The target is a mean nearest-neighbour distance of 2.547 Å for MnS (R-3m), to within 0.002 Å. Runs with SevenNet-0 in SevenNet 0.13.0 at different values of the biaxial strain in the (0001) plane are used to locate it. We were able to run the calculations at -1.6, -0.8, 0, +0.8 and +1.6 %, and at no other settings.

The initial setting is 0 %, and it gives 2.563 Å. With the value too high, the choice of the next setting follows from the fact that stretching a crystal usually moves its atoms apart. Accordingly, −0.8 % is tried next, and it yields 2.555 Å.

Drawing a straight line through the two most recent points gives roughly −1.60 % for the target. The closest setting we can use is −1.6 %, and it yields 2.547 Å. This is within the tolerance, and the search ends with three runs in total.

All runs discussed so far are summarized in the following table, listed in the sequence in which they were carried out.

```
strain (%)  mean nearest-neighbour distance (Å)
0                                         2.563
−0.8                                      2.555
−1.6                                      2.547
```